Calculations with r2SCAN in VASP 6.6.1 are used to search 11 crystals of space group P6/mmm for one with an elastic constant C44 of 171 GPa, within 6 GPa. Only one candidate is calculated at a time. The mean nearest-neighbour distance of each candidate is known from earlier calculations and is listed in the table below.

<table>
<tr><th>candidate</th><th>mean nearest-neighbour distance (Å)</th></tr>
<tr><td>AlB2</td><td>1.9442</td></tr>
<tr><td>ScNbB4</td><td>2.0185</td></tr>
<tr><td>SrHg2</td><td>3.1037</td></tr>
<tr><td>SrIn2</td><td>3.1077</td></tr>
<tr><td>SrSn2</td><td>3.1603</td></tr>
<tr><td>CrB2</td><td>1.9168</td></tr>
<tr><td>ThAg2</td><td>2.9653</td></tr>
<tr><td>WSe3</td><td>2.4630</td></tr>
<tr><td>YGa2</td><td>2.6653</td></tr>
<tr><td>WO3</td><td>1.9057</td></tr>
<tr><td>YB2</td><td>2.1749</td></tr>
</table>

For crystals of space group P6/mmm, earlier results indicate that the elastic constant C44 is mostly lower where the mean nearest-neighbour distance is larger. This trend is used in choosing the next candidate. The first candidate is ScNbB4, and its elastic constant C44 is found to be 246 GPa. As the result is too high, WSe3 is taken next, its mean nearest-neighbour distance of 2.4630 Å being larger. The calculation gives 16 GPa. A straight line through the last two results puts the target at a mean nearest-neighbour distance of about 2.1634 Å. Of the remaining candidates, YB2 comes nearest (2.1749 Å), and it gives 167 GPa. This crystal meets the target within the tolerance, and no further candidates are examined after three runs.